# Crystals that contain selenium with a prescribed effective hole mass

Search among 11 crystals that contain selenium for an effective hole mass of 0.187 mₑ, within 0.030 mₑ. Each candidate is calculated separately with TPSS, using VASP. The structures used here are those relaxed with PBE+D3(BJ).

Previous calculations provide the band gap of all candidates. They are collected in the following table.

| candidate | band gap (eV) |
|---|---|
| Ga3InSe2S2 (P3m1) | 1.1 |
| BiSbTeSe2 (R3m) | 0.4 |
| BiSb3Te2Se4 (Pm) | 0.3 |
| WMoSe2S2 (Cm) | 0.8 |
| BiSbTeSe2 (R-3m) | 0.4 |
| Al4Se3S (P3m1) | 1.3 |
| In4Se3S (P3m1) | 0.5 |
| MoSe2 (R3m) | 0.7 |
| MoSeS (P6_3mc) | 0.7 |
| Al2TeSe (R3m) | 1.0 |
| GaInSe2 (R3m) | 0.5 |

Earlier results for crystals that contain selenium show that those with a larger band gap mostly have a larger effective hole mass. This guides the choice of the next candidate.

For WMoSe2S2, the first candidate, the calculated effective hole mass is 0.748 mₑ.

To lower the result, BiSb3Te2Se4 is taken next, with a smaller band gap of 0.3 eV. It gives 0.123 mₑ.

Too low, so a larger band gap is chosen: BiSbTeSe2 (R3m), at 0.4 eV. Result: 0.133 mₑ.

The value is below the target. The next candidate, In4Se3S, has a larger band gap of 0.5 eV and yields 0.174 mₑ.

The tolerance is met, and the search ends with this crystal.